### Finding a crystal with a given band gap among crystals of space group P6_3/mmc

Of 9 crystals of space group P6_3/mmc, one was sought with a band gap of 4.25 eV, within 0.20 eV. The band gap was calculated candidate by candidate, using PBE+D3(BJ) in the unnamed plane-wave code. Candidates, with their mean atomic mass already known:

```
candidate	mean atomic mass (u)
BN	12.4
Re	186.2
AlN	20.5
N	14.0
Al	27.0
Al2O3	20.4
GaS	50.9
Cr	52.0
Ti	47.9
```

Among crystals of space group P6_3/mmc, a higher mean atomic mass had mostly gone with a smaller band gap in earlier results. The search was steered by this.

1. Started with AlN, which gave 3.44 eV.
2. Too low, so a crystal with a lower mean atomic mass was taken next: BN (mean atomic mass 12.4 u). It gave 4.24 eV.

The value fell within the tolerance, so the search ended with this crystal.